We want to find the biaxial strain in the (100) plane at which the strain normal to the plane of Sn2BiSb3Te8 (Cm) comes to -0.772 %, to within 0.200 %, using rev-vdW-DF2 calculations in VASP 6.6.1. The setup allows runs at -1.5, -0.75, +0.75 and +1.5 % only, and nothing in between.

Our first calculation was done at -1.5 %. It gives 1.720 %. Our current value was too high. Physics helps here: a crystal that is stretched in a plane usually gets thinner across it. That fixes the side of the next setting, +0.75 %, and the run there gave -0.822 %. This lies close enough to the target value of -0.772 %, so no further runs are needed. An interpolation between the runs puts the exact value of -0.772 % at about +0.706 %.